I want to find the biaxial strain in the (001) plane at which MnFeCo2 (Imm2) has a Fermi velocity of 2.69 ×10⁵ m/s, within 0.01 ×10⁵ m/s. For this I use PBEsol in GPAW. I can only run the calculation at -2.4, -1.2, 0, +1.2 and +2.4 %, so I will restrict the search to these settings.

The first run, at 0 %, gives 2.74 ×10⁵ m/s.

Too high, then. I do not yet know which way to move, so I try -1.2 %, which gives 2.69 ×10⁵ m/s. That is within the tolerance, so I stop here.